**Finding the biaxial strain in the (001) plane that gives Ta3N5 (Imm2) a target strain normal to the plane**

Our aim is a strain normal to the plane of 0.66 % for Ta3N5 (Imm2), within 0.10 %. The setting to vary is the biaxial strain in the (001) plane, and each run is an r2SCAN calculation in VASP. Runs can be done at -3, -1.5, +1.5 and +3 %, but not at any setting in between or beyond.

A first calculation at +1.5 % yields -0.63 %. The current result is too low. Given that a crystal that is stretched in a plane usually gets thinner across it, the setting -3 % is the sensible next step, and it yields 1.45 %. A straight line through the last two runs reaches the target at about -1.3 %. The nearest available setting is -1.5 %, which gives 0.69 %. That meets the target of 0.66 %. The search is complete after three runs.